Which of 12 crystals of space group Cc has an effective electron mass of 0.7 mₑ, within 0.1 mₑ? The effective electron mass is calculated for one candidate at a time, with PBEsol in the unnamed plane-wave code.

The table below gives the band gap for each candidate. The values come from earlier calculations.

| candidate | band gap (eV) |
|---|---|
| Sc4Ga2Ge3O15 | 3.604 |
| AlGaInN3 | 1.665 |
| GaCuTeS | 0.546 |
| SiGe5N8 | 2.688 |
| GaCuSeS | 0.473 |
| VNiAsO6 | 0.874 |
| ZnSnAsP | 0.325 |
| Ga2TeSeS | 1.708 |
| Ge2SiN4 | 2.564 |
| AlGaInAs2P | 0.899 |
| NaH3SeO5 | 3.811 |
| GaInTeS2 | 1.599 |

Earlier results for crystals of space group Cc show that a larger band gap mostly goes with a larger effective electron mass. We use this to choose. We begin with AlGaInAs2P and get 0.1 mₑ. That is too low. So a crystal with a larger band gap is next: SiGe5N8, with 2.688 eV. It gives 0.3 mₑ. Too low. Next is NaH3SeO5, whose band gap is larger (3.811 eV). The result is 0.7 mₑ. The result meets 0.7 mₑ. This is the crystal we sought, found after three runs.